## Si3N4 (P6_3/m): the share of Si replaced by Sn needed for a target mean nearest-neighbour distance

Calculations with PBEsol in VASP 6.6.1 determine at which share of Si replaced by Sn the mean nearest-neighbour distance of Si3N4 (P6_3/m) reaches 1.9461 Å, to within 0.0100 Å. The accessible settings are limited to 0, 16.7, 50, 83.3 and 100 %.

Starting at 0 %, the value is 1.7365 Å. Since the first run sat at the edge of the available settings and fell short of the target, the search can move in one direction only. 16.7 % comes next and yields 1.7532 Å.

Right direction, not far enough. The run at 50 % gives 1.8181 Å. Still short of the target after a step in the right direction. Going on to 83.3 % gives 1.9493 Å. This is within the tolerance, so the search ends.